Which of 12 crystals of space group P-3m1 has a Young's modulus of 221 GPa, within 2 GPa? The Young's modulus was calculated with PBE+D3(BJ) in VASP, one candidate at a time. Previous calculations already provide the mean nearest-neighbour distance for all candidates. They are collected in the table.

```
candidate	mean nearest-neighbour distance (Å)
Li2MgO2	1.947
Sc2Zn2S5	2.494
In2Se2S	2.686
GaInTeSe	2.638
PtSn2S6	2.517
GeSeS	2.495
HfTiS4	2.477
ZrSnS4	2.569
In2S3	2.581
HfSnTe4	2.912
HfTiTe4	2.810
Sn3PbI8	3.193
```

Earlier data on crystals of space group P-3m1 point the way here. Those with a larger mean nearest-neighbour distance mostly show a lower Young's modulus.

A first calculation for Sc2Zn2S5 yields a Young's modulus of 79 GPa. The result lies below the target. We therefore moved to a smaller mean nearest-neighbour distance and tried Li2MgO2 (1.947 Å), which gives 221 GPa. Li2MgO2 meets the target with 221 GPa, after two runs.